## Which of the crystals that contain bismuth has the wanted minimum direct gap

Goal: a minimum direct gap of 1.46 eV, to within 0.09 eV. The candidates are 10 crystals that contain bismuth. PBE0@PBE calculations in GPAW 26.7.0 are run for one at a time. Before these calculations, the crystal structures had been relaxed with another method, PBE. The table lists the known mean atomic mass of each candidate:

\begin{tabular}{lrr}
\hline
candidate & structure & mean atomic mass (u) \\
\hline
KLi6BiO6 & R-3m & 27.6 \\
CsLi6BiO6 & R-3m & 34.3 \\
BiSbO4 & Cmmm & 65.8 \\
RbBiO2 & R-3m & 81.6 \\
TlBiTe2 & R-3m & 167.1 \\
KHf2BiO6 & Pmm2 & 70.1 \\
RbLi6BiO6 & R-3m & 30.9 \\
LiBiO3 & C2/c & 52.8 \\
NaLi6BiO6 & R-3m & 26.4 \\
TlBiS2 & R-3m & 119.4 \\
\hline
\end{tabular}

Earlier results for crystals that contain bismuth show a trend. Those with a higher mean atomic mass mostly have a smaller minimum direct gap. This guides the choice. For LiBiO3, the first candidate, the calculation gives 2.82 eV. The value is above the target. Next is TlBiS2, with a higher mean atomic mass of 119.4 u. It gives 1.45 eV. It meets the tolerance. This crystal is the answer, found after two runs.